Which of the crystals that contain nitrogen has the wanted effective electron mass

One of 10 crystals that contain nitrogen is to be found whose effective electron mass is 0.524 mₑ, to within 0.010 mₑ. r2SCAN calculations in the unnamed plane-wave code treat one candidate at a time. The minimum direct gap of each candidate is known from earlier calculations and listed below.

| candidate | structure | minimum direct gap (eV) |
|---|---|---|
| HfSi2N4 | Cc | 2.542 |
| Sc3AlGa2N6 | Cm | 2.618 |
| YSc8Ga2InN12 | C2/m | 0.915 |
| Sc4GaInN6 | Pm | 1.473 |
| Sc3AlInN5 | R3m | 2.055 |
| Y2GaN3 | P3m1 | 1.314 |
| Th2TeN2 | I4/mmm | 2.035 |
| Sc4GaN5 | I4/mmm | 0.550 |
| Al2InN3 | P6_3mc | 1.721 |
| YSc5In2N8 | R3m | 1.672 |

Guide: among crystals that contain nitrogen, earlier results link a larger minimum direct gap with a larger effective electron mass in most cases. For Sc3AlInN5, the first candidate, the effective electron mass is 0.500 mₑ. The result is below the target. A larger minimum direct gap is needed, so HfSi2N4 (2.542 eV) comes next and gives 0.520 mₑ. HfSi2N4 gives 0.520 mₑ and meets the target. In all, two runs were needed.